The density of AlB2As3 (P3m1) as a function of biaxial strain in the (0001) plane, with a search for a target value

At which biaxial strain in the (0001) plane does the density of AlB2As3 (P3m1) reach 4.30 g/cm³, within 0.01 g/cm³? I answer this with rVV10 calculations in the unnamed plane-wave code. Only the settings -0.8, 0, +0.8 and +1.6 % can be calculated here.

I start at +1.6 %, which gives 4.13 g/cm³. The value so far is too low. Since stretching a crystal usually lowers its density, I moved to +0.8 %, which gave 4.18 g/cm³. Drawing a straight line through the last two results, I expect the target at about -1.12 %. At -0.8 %, the nearest setting, I get 4.30 g/cm³. This is within the tolerance, so I stopped after three runs.